For CaTi2O5 (Pmmn), we look for the pressure at which the band gap comes to 1.87 eV, allowing 0.06 eV either way. We use PBE in CP2K 2026.2 for each calculation. We can only run the calculations at the following settings: 0, 5, 10 and 15 GPa. Values in between are not available.

The calculation at 10 GPa comes first and gives 2.55 eV. This value is above the target. With only one run, we cannot yet tell which direction helps, so we try 0 GPa next and get 3.02 eV. Since the value moved away from the target, the next run is at 15 GPa instead, on the other side. It gives 1.87 eV. That is close enough to the target of 1.87 eV, so the search stops here after three runs.